Screening tellurium-doped crystals for a wanted substitution energy

Out of 11 tellurium-doped crystals, which one has a substitution energy of −0.24 eV, to within 0.06 eV? I calculated the candidates one by one with PET-OMAD-S in UPET. The change in volume per atom values below come from earlier calculations, one for each candidate.

| candidate | crystal structure | defect | change in volume (%) |
|---|---|---|---|
| K4Na4AsPCl2 | Pm | Te-doped, cell of 24 atoms | 2.525 |
| Cd6Se5S | Cm | Te-doped, cell of 36 atoms | 1.106 |
| Ga2PN | P3m1 | Te-doped, cell of 36 atoms | 2.670 |
| ScZrAgSe4 | Imma | Te-doped, cell of 56 atoms | 0.666 |
| InAgSe2 | R-3m | Te-doped, cell of 52 atoms | 0.809 |
| Cu3AsS4 | Pmn2_1 | Te-doped, cell of 32 atoms | 2.600 |
| Ga3Sb2As | P3m1 | Te-doped, cell of 24 atoms | 0.603 |
| TiSe | NiAs type | Te-doped, cell of 36 atoms | 1.521 |
| Nb2AsP | Imm2 | Te-doped, cell of 36 atoms | 1.820 |
| Al2GaAs2P | Cm | Te-doped, cell of 36 atoms | 1.932 |
| In4As3P | Pmm2 | Te-doped, cell of 32 atoms | 1.611 |

In tellurium-doped crystals, the change in volume per atom and substitution energy have tended to move together in earlier results: a larger change in volume per atom mostly means a higher substitution energy. That guides the search.

1. First up is Te-doped K4Na4AsPCl2, and its substitution energy is 1.03 eV.
2. Too high, so the next choice is Te-doped Cd6Se5S, whose change in volume per atom is smaller at 1.106 %. The result is 0.48 eV.
3. The value is above the target. A crystal with a smaller change in volume per atom is needed, so I took Te-doped Ga3Sb2As (change in volume per atom of 0.603 %), and it gives −0.23 eV.

With −0.23 eV, Te-doped Ga3Sb2As is within tolerance, and the search stops after three runs.